This search asks which of 10 crystals of space group P3m1 that contain iodine has an elastic constant C11 of 43.25 GPa, within 2.00 GPa. We calculate the elastic constant C11 with PET-OMat-S in UPET, one candidate at a time.

From earlier calculations, the mean nearest-neighbour distance of every candidate is known:

```
candidate  mean nearest-neighbour distance (Å)
CoNiPI                                  2.2295
Co2IN                                   2.0058
Ca2SbI                                  3.1218
Ba2SbI                                  3.4759
Mg2AsI                                  2.7208
MnCdPI                                  2.7275
MnZnPI                                  2.5918
Zn2AsI                                  2.6128
CuAuI2                                  2.6570
MnNiPI                                  2.4502
```

Among crystals of space group P3m1 that contain iodine, a larger mean nearest-neighbour distance mostly goes with a lower elastic constant C11, according to earlier results. The search uses this to pick candidates.

For MnCdPI, the first candidate, the calculation yields 54.87 GPa. The result exceeds the target. We pick Ca2SbI, with a larger mean nearest-neighbour distance of 3.1218 Å, and obtain 42.07 GPa. This crystal reaches the target of 43.25 GPa within the tolerance, and the search stops.